We searched 10 crystals that contain niobium for one with a density of states near the Fermi level of 0.242 states/eV per atom, within 0.020 states/eV per atom, computing the density of states near the Fermi level of each candidate in turn with PBEsol in VASP.

Earlier calculations provide the mean nearest-neighbour distance for the candidates, as summarised in the table.

\begin{tabular}{lrr}
\hline
candidate & structure & mean nearest-neighbour distance (Å) \\
\hline
TaNbMo2 & C2/m & 2.74 \\
Ta2NbWC4 & R3m & 2.20 \\
TiNb4C2N3 & R3m & 2.17 \\
ZrNbN2 & Pmm2 & 2.23 \\
NbAl2 & P6\_222 & 2.71 \\
Nb3AlPtMo3 & R3 & 2.57 \\
NbMn2Al & Heusler & 2.57 \\
LaNbSe4 & P-4m2 & 2.75 \\
NbCrO4 & Cmmm & 1.97 \\
NbTeF2 & P4/mmm & 2.19 \\
\hline
\end{tabular}

Among crystals that contain niobium, a larger mean nearest-neighbour distance has mostly gone with a higher density of states near the Fermi level in earlier results, and this guides which candidate to try.

The search began with NbMn2Al, with a result of 0.763 states/eV per atom. Since the result is too high, we chose TiNb4C2N3, whose mean nearest-neighbour distance is smaller at 2.17 Å, and obtained 0.408 states/eV per atom. A linear estimate from the last two results points to a mean nearest-neighbour distance of about 1.98 Å. Among those left, NbCrO4 (1.97 Å) is closest, with a result of 0.194 states/eV per atom. Taken together, the results so far and the rule guiding the search place the wanted crystal at a mean nearest-neighbour distance between 1.97 Å and 2.17 Å, but none of the remaining untried candidates falls in that range. The closest result was that of NbCrO4, at 0.194 states/eV per atom, so the search ends here after three runs without a match.